Which of 12 crystals with the wurtzite structure has a minimum direct gap of 3.962 eV, to within 0.200 eV? Candidates are calculated one after another with LDA (VWN) in FLEUR MaX-R8.1. The calculations start from structures that had already been relaxed at the PBEsol level.

The values of the mean atomic mass, known beforehand for all candidates, are given in the table below.

\begin{tabular}{lr}
\hline
candidate & mean atomic mass (u) \\
\hline
MgO & 20.2 \\
SiC & 20.0 \\
MgS & 28.2 \\
AlAs & 51.0 \\
BeSe & 44.0 \\
ZnO & 40.7 \\
SiGe & 50.4 \\
MgTe & 76.0 \\
LiF & 13.0 \\
GaP & 50.3 \\
AlP & 29.0 \\
BeS & 20.5 \\
\hline
\end{tabular}

Earlier results for crystals with the wurtzite structure show that those with a higher mean atomic mass mostly have a smaller minimum direct gap. This trend guides the choice of the next candidate.

The search begins with LiF, for which the calculated minimum direct gap is 7.442 eV. Too high, so BeSe is tried next, with a higher mean atomic mass of 44.0 u. Its result is 3.985 eV. This is close enough to the target of 3.962 eV, and the search concludes with this crystal after two runs.